The task is to find the biaxial strain in its plane at which NbMoSe4 (single layer) has a film height of 3.324 Å, within 0.006 Å. The runs use PBEsol in VASP 6.6.1. The calculations can be done at -1.6, -0.8, 0, +0.8 and +1.6 % and at no other setting.

Start at 0 %. Result: 3.370 Å. A second run is needed to find the direction, since the value is too high. At −1.6 % it gives 3.437 Å. The last two runs define a straight line. It hits the target near +1.10 %. The run at +0.8 %, the nearest setting, gives 3.345 Å. By a linear estimate the target lies near +1.35 %. The nearest setting available is +1.6 %. Result: 3.322 Å. The target was 3.324 Å. This result is within the tolerance, so the search ends.